The aim was to find which of 15 crystals that contain molybdenum had a Fermi velocity of 3.1 ×10⁵ m/s, within 0.1 ×10⁵ m/s. The Fermi velocity was calculated with PW91 in SIESTA for one candidate at a time. The calculations used structures that had previously been relaxed with PBEsol. The mean atomic mass of each candidate was already known and is listed in the following table.

```
candidate     structure  mean atomic mass (u)
NbMoN2            P-6m2                    54
ZrMoN2            P-3m1                    54
CrMoN2            P-3m1                    44
HfMoN2            P-6m2                    76
CuMo               R-3m                    80
NiMo               R-3m                    77
TaMoC2            P-3m1                    75
AgMo               R-3m                   102
WMoSi      half-Heusler                   103
MoB                Cmcm                    53
AlMo               R-3m                    61
TiMoC2            P-3m1                    42
WMo                Cmmm                   140
FeMo2         CdI2 type                    83
WMoC2             P-3m1                    76
```

Earlier results for crystals that contain molybdenum showed that those with a higher mean atomic mass mostly had a higher Fermi velocity, and this guided the choice of candidates.

The first calculation, for AgMo, yielded 6.1 ×10⁵ m/s.

To lower the result, a candidate with a lower mean atomic mass was selected, namely TiMoC2 (42 u). It gave 3.1 ×10⁵ m/s.

The value agreed with the target of 3.1 ×10⁵ m/s, so this crystal was taken as the one sought.